**Search over biaxial strain in the (0001) plane for a chosen density of In3AsPN (P3m1)**

Target: a density of 5.286 g/cm³ for In3AsPN (P3m1), within 0.020 g/cm³. Setting varied: biaxial strain in the (0001) plane. Each run is calculated with PBE in VASP 6.6.1. The workflow accepts 0, +1.5, +3 and +4.5 % as settings and no others.

At 0 %, the first run yields 5.407 g/cm³. The result is too high, and because stretching a crystal usually lowers its density, the search moves to +3 %. This run gives 5.191 g/cm³. From the last two runs, a linear estimate places the target at about +1.7 %. At +1.5 %, the nearest setting available, the result is 5.297 g/cm³. This is within the tolerance of the target, and the search ends after three runs.